### Solving for the share of N replaced by C at which TiN (rock salt) reaches a target bulk modulus

We seek the share of N replaced by C at which TiN (rock salt) has a bulk modulus of 295.16 GPa, within 2.00 GPa. The calculations use PBEsol in VASP. The available settings are 0, 25, 50, 75 and 100 %. No others can be used.

The first run is at 75 %. It gives 277.46 GPa. The value is too low. With one run, the direction is unclear. We add a run at 25 %, with result 294.69 GPa. The target of 295.16 GPa is met within the tolerance. The search stops here.